The density of Au2Bi (cubic Laves) depends on the pressure. Target: 15.79 g/cm³, tolerance 0.01 g/cm³. Each run is a TPSS calculation in VASP 6.6.1. Runs are possible at 0, 0.5, 1 and 1.5 GPa only.

Start at 0 GPa. Result: 15.58 g/cm³.
It is known that pressure raises the density. The value is too low, so 0.5 GPa is the next setting. It gives 15.65 g/cm³.
A straight line through the last two runs reaches the target at about 1.50 GPa. The nearest available setting is 1.5 GPa. It gives 15.78 g/cm³.
This is within the tolerance. The search ends after three runs.

For reference, each run is listed below in sequence.

```
pressure (GPa)  density (g/cm³)
0                         15.58
0.5                       15.65
1.5                       15.78
```